### Search for a target maximum zone-centre phonon frequency without LO shift among crystals of space group I4/mmm that contain lead

Among 9 crystals of space group I4/mmm that contain lead, a crystal is sought whose maximum zone-centre phonon frequency without LO shift equals 170 cm⁻¹, within 8 cm⁻¹. Each candidate is calculated in turn with PET-OMat-S in UPET.

For each candidate, the mean nearest-neighbour distance is known from earlier calculations and is given here.

```
candidate   mean nearest-neighbour distance (Å)
Hf2Pb3S7                                  2.622
Zr2Pb3Te7                                 2.958
Ba2PbO4                                   2.302
GdRu2Pb2                                  2.825
MgPb2Te2Se                                2.891
AlPb2                                     3.116
SrMnPb2                                   3.087
Sn4PbSe5                                  3.008
ThRu2Pb2                                  2.828
```

Among crystals of space group I4/mmm that contain lead, a larger mean nearest-neighbour distance has mostly gone with a lower maximum zone-centre phonon frequency without LO shift in earlier results. The choice of candidate follows this. For the first candidate, Hf2Pb3S7, the maximum zone-centre phonon frequency without LO shift comes out as 375 cm⁻¹. The value is above the target. Moving to a larger mean nearest-neighbour distance, the search turns to SrMnPb2 (3.087 Å), which gives 170 cm⁻¹. SrMnPb2 meets the target with 170 cm⁻¹, after two runs.